## A target effective electron mass among crystals that contain zirconium

The aim is to find, among 10 crystals that contain zirconium, one with an effective electron mass of 2.790 mₑ, within 0.010 mₑ. Candidates are calculated one by one with GLLB-SC in GPAW. All geometries come from an earlier relaxation with r2SCAN+D3(BJ).

Below is the band gap for each candidate, as found in earlier calculations.

```
candidate           band gap (eV)
ZrS2 (CdI2 type)              1.9
ZrHfTiS6 (R3)                 1.3
ZrSeS (C2/m)                  1.5
ZrSnSe2S2 (P3m1)              1.4
ZrSn2Se3S3 (Cm)               1.1
ZrSn3Se4S4 (P-3m1)            1.4
ZrPtS4 (P2/m)                 1.2
ZrCl4 (P2/c)                  6.0
Zr4HfPtS12 (C2/m)             1.9
ZrSn2S6 (C2/m)                1.7
```

The choice is guided by earlier results for crystals that contain zirconium: where the band gap is larger, the effective electron mass is mostly larger as well.

The search starts with ZrSeS, which gives 0.677 mₑ. The result falls short of the target, so a crystal with a larger band gap follows. ZrCl4, with 6.0 eV, gives 2.791 mₑ. This is the crystal that was looked for, so the search ends.